### Finding the pressure that sets the lattice parameter a of ZnCO3 (R-3c)

For ZnCO3 (R-3c), the pressure is adjusted until the lattice parameter a comes to 4.7023 Å, within 0.0040 Å. The lattice parameter a is calculated with PBE in GPAW. Runs are available only at 0, 2.5, 5 and 10 GPa.

Run one is at 0 GPa and gives 4.7103 Å.

So far the result is too high. Because pressure usually shortens the lattice parameters, the search moved to 5 GPa. That run gave 4.6698 Å.

The runs at 0 GPa and 5 GPa lie on either side of the target. The next setting, 2.5 GPa, lies between them. The result is 4.6889 Å.

The search ends without a match. The target of 4.7023 Å falls between the results for 0 GPa and 2.5 GPa. These are adjacent settings. Neither is within the tolerance. 0 GPa comes closest, at 4.7103 Å. Interpolating linearly gives about 0.9 GPa.